Searching crystals of four elements for a target elastic constant C11

This search covered 11 crystals of four elements and sought an elastic constant C11 of 70 GPa, within 8 GPa. Each candidate was calculated individually with SevenNet-0 using SevenNet.

Prior calculations supplied the formation energy for the candidates, which is tabulated as follows.

<table>
<tr><th>candidate</th><th>structure</th><th>formation energy (eV/atom)</th></tr>
<tr><td>LaGdP2O8</td><td>I-4m2</td><td>-3.05</td></tr>
<tr><td>HgSnCO</td><td>R3m</td><td>0.19</td></tr>
<tr><td>SrHfRu2O6</td><td>Fm-3m</td><td>-1.39</td></tr>
<tr><td>Sr2HfTaO6</td><td>P4/mmm</td><td>-3.13</td></tr>
<tr><td>CeZnCuO4</td><td>I4mm</td><td>-1.87</td></tr>
<tr><td>MnCr4FeS8</td><td>F-43m</td><td>-0.65</td></tr>
<tr><td>Ti4CrFe2Cu</td><td>R3m</td><td>-0.29</td></tr>
<tr><td>HfNiIrSi2</td><td>I-4m2</td><td>-0.82</td></tr>
<tr><td>SiGeSnPb</td><td>P-4m2</td><td>0.27</td></tr>
<tr><td>Li2NbPO6</td><td>R3</td><td>-2.21</td></tr>
<tr><td>MnZnCrAl9</td><td>P-6m2</td><td>-0.10</td></tr>
</table>

Among crystals of four elements, a higher formation energy had mostly gone with a lower elastic constant C11 in earlier results, and this was used to select the next candidate.

The search started with Ti4CrFe2Cu and obtained 203 GPa. This result was too high, so a crystal with a higher formation energy was taken next: SiGeSnPb, with 0.27 eV/atom, gave 68 GPa. This crystal was accordingly the one sought, and no further candidates were examined after two runs.